An effective hole mass of 0.432 mₑ, within 0.060 mₑ, is wanted from one of 9 crystals that contain fluorine. Calculations with r2SCAN in VASP test the candidates one after another. The structures were relaxed beforehand with PBEsol. From earlier calculations, the candidates have these minimum direct gaps:

| candidate | structure | minimum direct gap (eV) |
|---|---|---|
| BaCdAsF | P4/nmm | 1.302 |
| NaInGeF6 | F-43m | 4.415 |
| BaCdPF | P4/nmm | 1.439 |
| CdF2 | rutile | 3.531 |
| Cs2IF | P4/mbm | 3.800 |
| MnPbAsF | P4/nmm | 0.670 |
| Rb2KBiF6 | Fm-3m | 5.357 |
| BaCdSbF | P4/nmm | 0.551 |
| Cs2CuBiF6 | Fm-3m | 1.763 |

A guide for crystals that contain fluorine: when the minimum direct gap is larger, the effective hole mass is mostly larger. Earlier results show this.

1. We start with BaCdPF, which gives 0.499 mₑ.
2. This lies above the target. We move to a smaller minimum direct gap and pick BaCdAsF (1.302 eV). It gives 0.424 mₑ.

The target was 0.432 mₑ, and this crystal meets it. We stop after two runs.